The target is a volume per atom of 28.83 Å³, within 0.80 Å³, among 12 crystals that contain aluminium. Each candidate is calculated in turn with LDA, using GPAW. The mean atomic mass of each candidate is already known:

<table>
<tr><th>candidate</th><th>mean atomic mass (u)</th></tr>
<tr><td>Al4GaAs5 (Cm)</td><td>55.23</td></tr>
<tr><td>AlInO3 (P6_3/mmc)</td><td>37.96</td></tr>
<tr><td>CsAlS2 (Fd-3m)</td><td>56.00</td></tr>
<tr><td>AlPS4 (P-42c)</td><td>31.03</td></tr>
<tr><td>YScAlInN4 (Pmm2)</td><td>41.46</td></tr>
<tr><td>AlGaIn2Sb4 (P-42m)</td><td>101.67</td></tr>
<tr><td>AlGa2InSb4 (Cm)</td><td>96.04</td></tr>
<tr><td>Al2RhIr (P4/mmm)</td><td>87.27</td></tr>
<tr><td>AlSb (Pa-3)</td><td>74.37</td></tr>
<tr><td>LuYAl2O6 (I-42m)</td><td>41.38</td></tr>
<tr><td>Al2PdRu (P4/mmm)</td><td>65.36</td></tr>
<tr><td>BaAl2Si2 (I4/mmm)</td><td>49.49</td></tr>
</table>

The choice is guided by earlier results for crystals that contain aluminium: those with a higher mean atomic mass mostly have a larger volume per atom. The first candidate is YScAlInN4, with a volume per atom of 11.47 Å³. Since the result falls short of the target, AlGa2InSb4 follows, its mean atomic mass being higher at 96.04 u. The result is 29.11 Å³. This crystal matches the target of 28.83 Å³ and is the one that was looked for. The search ends after two runs.